The task was to find the pressure at which the density of LiHfTiBiO6 (F-43m) reached 7.25 g/cm³, within 0.02 g/cm³. This was determined with PBEsol calculations in VASP. Only the settings 0, 3, 6, 9 and 12 GPa were available for runs.

At 9 GPa, the initial run yielded 7.58 g/cm³. The last result was too high. The next setting, 3 GPa, was chosen on the side indicated by the fact that pressure raises the density. It gave 7.37 g/cm³. By linear estimate from the two latest runs, the target lay near -0.4 GPa. The next run used 0 GPa and gave 7.26 g/cm³. This was within the tolerance, and the search ended after three runs.

All runs from the steps above were collected in the table below, earliest first.

| pressure (GPa) | density (g/cm³) |
|---|---|
| 9 | 7.58 |
| 3 | 7.37 |
| 0 | 7.26 |